Which of 13 crystals of space group Pmm2 has a minimum direct gap of 0.38 eV, to within 0.07 eV? Calculations with r2SCAN in VASP, one candidate at a time, answer this. We already have the volumes per atom of all the candidates from earlier work:

| candidate | volume per atom (Å³) |
|---|---|
| AlGa3As3P | 22.135 |
| SrZr2PbO6 | 14.517 |
| YAgTeS | 25.901 |
| Al4AsP3 | 21.048 |
| ZnCdHg2Te4 | 33.581 |
| CaPbPBr | 38.782 |
| AlCuSeS | 19.848 |
| BaSrTi2O6 | 12.464 |
| AlIn3As2P2 | 25.550 |
| Si7Ge | 20.402 |
| Si11Ge | 20.310 |
| BaTi2PbO6 | 12.943 |
| NbAlPb2O6 | 12.306 |

For crystals of space group Pmm2, previous results suggest that the minimum direct gap is usually smaller when the volume per atom is larger. This steers the search.

For AlCuSeS, the first candidate, the calculated minimum direct gap is 1.56 eV. Too high, then, so we look for a larger volume per atom and pick ZnCdHg2Te4 (33.581 Å³). The result is 0.35 eV. The result meets the target of 0.38 eV, so this is the crystal we wanted.